### Locating the strain along [110] under uniaxial stress at which Sr2TiSnO6 (I4/m) attains a required minimum direct gap

Using SIESTA 5.4.2 with vdW-DF-C09, we determined which strain along [110] under uniaxial stress brings the minimum direct gap of Sr2TiSnO6 (I4/m) to 2.809 eV, allowing a deviation of 0.007 eV. Runs are available at 0, +1, +2 and +3 % and at no other settings.

Starting at 0 %, we obtain 2.900 eV. Since the first run was made at an extreme setting and the value obtained was too high, the remaining settings all lie on one side. Of these, +2 % is the next, and it gives 2.813 eV. This meets the target within the tolerance, and the search is therefore complete.